This page records a search for the biaxial strain in the (100) plane that gives Fe2C (Pnnm) a density of 7.22 g/cm³, within 0.01 g/cm³. All runs were made with PBEsol in GPAW 26.7.0. The runs are restricted to -1.5, 0, +1.5 and +3 %.

A first run at 0 % gives 7.42 g/cm³.
Because stretching a crystal usually lowers its density, a value that is too high indicates on which side the next setting should lie. The setting +3 % was taken and yielded 7.22 g/cm³.
With this, the target of 7.22 g/cm³ is met within the tolerance, and the search is ended.